At what pressure does the shortest interatomic distance of SrTiO3 (cubic perovskite) reach 1.930 Å, within 0.002 Å? Calculations with r2SCAN in the unnamed plane-wave code answer this. Calculations can be done for 0, 5, 7.5 and 10 GPa and for no other setting.

The first setting tried is 0 GPa. It yields 1.953 Å. The result is too high, and pressure usually brings the atoms closer together. So 5 GPa is the next setting. It yields 1.937 Å. A straight line through the last two runs reaches the target near 7.2 GPa. The nearest available setting is 7.5 GPa, which gives 1.930 Å. This is within the tolerance. The search ends.